Setting the electron affinity of SiGe (zinc blende) through the choice of thickness of a hydrogen-capped film with (110) faces

We seek the thickness of a hydrogen-capped film with (110) faces at which the electron affinity of SiGe (zinc blende) reaches 2.8 eV within 0.1 eV, using calculations with PBE in VASP. The structures had been relaxed with PBEsol before these calculations. Runs exist for 3.9, 7.8, 11.7 and 15.7 Å and for no other setting.

The calculation at 7.8 Å comes first and gives 3.3 eV.
The result is above the target. To find the direction, a second run is made at 3.9 Å, which gives 2.8 eV.
The result matches the target of 2.8 eV within tolerance, and no further runs are needed.